A search was made for the pressure that brought the mean nearest-neighbour distance of YAl2 (cubic Laves) to 2.9266 Å, within 0.0010 Å, using calculations with r2SCAN in GPAW 26.7.0. Only the settings 0, 0.5, 1 and 2 GPa were accessible to the calculations.

The first run, at 1 GPa, gave 2.9246 Å. The current value was too low, and because pressure usually brings the atoms closer together, the search turned to the side this implied. At 0 GPa the result was 2.9358 Å. Since the target fell between the values at 0 GPa and 1 GPa, an intermediate setting, 0.5 GPa, was chosen next. The result was 2.9301 Å. No available setting met the tolerance. The target, 2.9266 Å, fell between the results at 0.5 GPa and 1 GPa, and of these 1 GPa came nearest, giving 2.9246 Å. Linear interpolation between them suggested a setting of about 0.82 GPa.